Effect of biaxial strain in the (11-20) plane on the maximum zone-centre phonon frequency without LO shift of HgCdSe2 (P3m1)

Target: a maximum zone-centre phonon frequency without LO shift of 190 cm⁻¹ for HgCdSe2 (P3m1), within 1 cm⁻¹. Setting varied: biaxial strain in the (11-20) plane. Method: PBEsol in VASP. Keep in mind that the calculations are available at -4.5, -3, -1.5 and 0 % and at no other settings.

Run 1 is at -1.5 % and yields 186 cm⁻¹.
This falls short of the target, but the direction of change is not yet known. A run at -3 % gives 190 cm⁻¹.
That result is close enough to the target, and the search ends.